### Target mean nearest-neighbour distance for Hf2SiGeO8 (I-4) and the biaxial strain in the (001) plane that yields it

For Hf2SiGeO8 (I-4), the biaxial strain in the (001) plane is changed until the mean nearest-neighbour distance comes to 1.785 Å, within 0.001 Å. Method: r2SCAN. Program: VASP. Runs are available only at 0, +0.5, +1 and +1.5 %.

The search starts at 0 %. The result is 1.781 Å. Current value: too low. It is known that stretching a crystal usually moves its atoms apart. That points to +1 %, which gives 1.790 Å. By a straight line through the last two results, the target lies near +0.44 %. So the next run is at +0.5 %. It gives 1.785 Å. This meets the target of 1.785 Å. No further runs.